### Searching crystals that contain cadmium for a target maximum zone-centre phonon frequency without LO shift

Calculations with Quantum ESPRESSO at the PBEsol level are applied to 11 crystals that contain cadmium, one at a time, to find a crystal whose maximum zone-centre phonon frequency without LO shift is 149 cm⁻¹ within 20 cm⁻¹.

Previous calculations have established the bulk modulus for each candidate, and the table that follows gathers these results.

| candidate | bulk modulus (GPa) |
|---|---|
| SrCd2Si2 (I4/mmm) | 61.4 |
| CdAl2O4 (spinel) | 186.7 |
| BaCd2P2 (P-3m1) | 58.9 |
| CsCdBr3 (cubic perovskite) | 29.6 |
| Al2CdTe4 (I-4) | 30.2 |
| MgCdSe2 (I-42d) | 49.5 |
| CdPb2Se3 (P-3m1) | 60.2 |
| ZnCd2HgTe4 (P-4m2) | 44.1 |
| CdGeN2 (R3m) | 130.0 |
| ZnCd2F6 (P-3m1) | 112.2 |
| ZnCd2TeS2 (P3m1) | 54.5 |

Earlier results for crystals that contain cadmium point to a common trend: where the bulk modulus is higher, the maximum zone-centre phonon frequency without LO shift is mostly higher as well. This relation guided the choice of candidates.

MgCdSe2 is taken as the first candidate and yields 289 cm⁻¹. Too high a result leads next to CsCdBr3, whose bulk modulus of 29.6 GPa is lower, and the calculation gives 155 cm⁻¹. This value matches the target of 149 cm⁻¹ within the tolerance, so this crystal is the one sought.